Selecting from crystals of space group I4/mmm by elastic constant C13

Which of 12 crystals of space group I4/mmm has an elastic constant C13 of 110.3 GPa, within 6.0 GPa? The elastic constant C13 is calculated for one candidate at a time with MACE-MPA-0 in MACE 0.3.16. For each candidate, earlier calculations provide the volume per atom:

```
candidate,volume per atom (Å³)
Sr4Bi2O,32.02
BaBe2P2,18.54
MnCo5Pd2,12.45
Nb2MoCN2,11.23
Fe2CoNi2,11.53
La2NiS4,22.69
Sr4As2O,27.89
Ni2Pd,12.52
TiNbSi4,16.49
Al3Cu4,13.25
Mg4Bi2O,20.30
La2CoO4,13.76
```

Among crystals of space group I4/mmm, a larger volume per atom has mostly gone with a lower elastic constant C13 in earlier results, and the search uses this as a guide.

1. The first candidate is Sr4As2O, with an elastic constant C13 of 26.0 GPa.
2. Too low. Moving to a smaller volume per atom, the next choice is BaBe2P2 (18.54 Å³), which yields 42.3 GPa.
3. The next candidate, Nb2MoCN2, has a smaller volume per atom (11.23 Å³), as the last result was too low. It gives 170.9 GPa.
4. The last two results, joined by a straight line, point to a volume per atom of about 14.67 Å³. Taking La2CoO4 (13.76 Å³), the closest remaining, gives 106.5 GPa.

The target of 110.3 GPa is met within the tolerance by this crystal, and no further candidates are needed.